Si5Ge4C (R3m): strain along [0001] under uniaxial stress required for a target transverse strain

We seek the strain along [0001] under uniaxial stress at which the transverse strain of Si5Ge4C (R3m) reaches 0.355 % within 0.030 %, using calculations with r2SCAN in VASP 6.6.1. Runs exist for -2, -1, +1 and +2 % and for no other setting.

The calculation at +2 % comes first and gives -0.322 %. As a crystal that is stretched in one direction usually shrinks across it and the result so far is too low, the search moves to +1 %, giving -0.169 %.

A linear estimate from the last two runs puts the target at about -2.4 %. The nearest setting available is -2 %, which gives 0.370 %. The target of 0.355 % is thus met within tolerance, after three runs.

All runs described above are listed below in the order in which they were performed.

```
strain (%)  transverse strain (%)
2                          -0.322
1                          -0.169
-2                          0.370
```